## A target mean nearest-neighbour distance among crystals that contain calcium

For a set of 10 crystals that contain calcium, the task is to find one with a mean nearest-neighbour distance of 1.90 Å, within 0.05 Å. Candidates are calculated one by one with PET-OMAD-S in UPET.

The mean atomic mass is already known for each candidate and is listed in the table below.

```
candidate   structure  mean atomic mass (u)
Ca4Li2PbBi       R-3m                  73.8
SrCaRu4P4        Cmmm                  65.6
CaMo2PbO8         I-4                  47.3
Ca3VN3           Cmcm                  30.5
CaMg2AsN       P4/mmm                  35.5
Ca6GaAu          C2/m                  63.4
CaSO4            Cmcm                  22.7
CaAl2Ge2        P-3m1                  47.9
CaLiAlF6         P312                  20.9
CaCuO2         P4/mmm                  33.9
```

The next candidate was chosen using a trend from earlier results for crystals that contain calcium: a higher mean atomic mass mostly goes with a larger mean nearest-neighbour distance. For the first candidate, CaMg2AsN, the result is 2.34 Å. This is too high, so a crystal with a lower mean atomic mass is next: CaLiAlF6, whose mean atomic mass is 20.9 u. It gives 1.89 Å. The search stopped here, since this crystal gives the required value within the tolerance.